Tuning the distance to the site's neighbours of SiGe (wurtzite) through the share of Si replaced by In

At which share of Si replaced by In does the distance to the site's neighbours of SiGe (wurtzite) come to 2.60 Å, within 0.01 Å? Calculations with LDA in VASP answer this. Results are available for 0, 5.56, 12.5 and 25 %, and nowhere in between.

First, at 5.56 %: 2.53 Å. One run cannot show the direction, and this one came out too low. The next run, at 0 %, gives 2.38 Å. Since the result moved in the wrong direction, 12.5 %, on the other side, is tried next and gives 2.54 Å. The change went the right way and fell short, so the search continues to 25 %, where the result is 2.60 Å. That result is close enough to 2.60 Å, and the search stops after four runs.